Target: a volume per atom of 11.98 Å³, within 0.40 Å³, among 12 crystals of space group R3. Candidates are run one by one with SevenNet-l3i5 in SevenNet 0.13.0.

The mean atomic mass of each candidate is already known:

```
candidate    mean atomic mass (u)
Ti2FeNiO6                   30.63
MgTi2CdO6                   32.84
Li2PbTeO6                   44.47
LuGa4In3O12                 49.52
AlB6Sb7                     67.44
ScAl3Ga4O12                 29.84
ScAlO3                      23.99
ScAlGaInS6                  44.88
Li2ZnCdF6                   30.57
Lu2GaInO6                   63.05
MgCuGeSnO6                  37.52
Ti2Al9NiPt3                 65.50
```

Earlier results show a pattern for crystals of space group R3. Those with a higher mean atomic mass mostly also have a larger volume per atom, which guides the next pick.

First: MgCuGeSnO6, with a volume per atom of 10.91 Å³. Below the target. A higher mean atomic mass is tried with Li2PbTeO6 (44.47 u), which gives 11.43 Å³. On a straight line through the last two points, the target lies near a mean atomic mass of 51.82 u. LuGa4In3O12 (49.52 u) is nearest and yields 12.07 Å³. With this result the search is complete: this crystal meets 11.98 Å³.